# Searching over the share of Al replaced by Sc for a target effective electron mass in MgZnAl4O8 (F-43m)

Our question concerns MgZnAl4O8 (F-43m): for which share of Al replaced by Sc is its effective electron mass equal to 0.412 mₑ, within a tolerance of 0.001 mₑ? We answer it by calculation, using VASP 6.6.1 with PBEsol. It should be kept in mind that runs are possible at 25, 50, 75 and 100 % and at no other settings.

We begin at 100 % and obtain 0.554 mₑ. Since the first run sat at the edge of the available settings and its value was too high, the remaining settings all lie on one side. Of these, 50 % is tried next and gives 0.409 mₑ. Since the results at 50 % and 100 % enclose the target, the next run is at 75 %, between the two. The result is 0.412 mₑ. Since this value is close enough to the target of 0.412 mₑ, the search is complete. It took three runs.

All of the calculations described above are gathered below, listed in the order in which they were made.

| share replaced (%) | electron mass (mₑ) |
|---|---|
| 100 | 0.554 |
| 50 | 0.409 |
| 75 | 0.412 |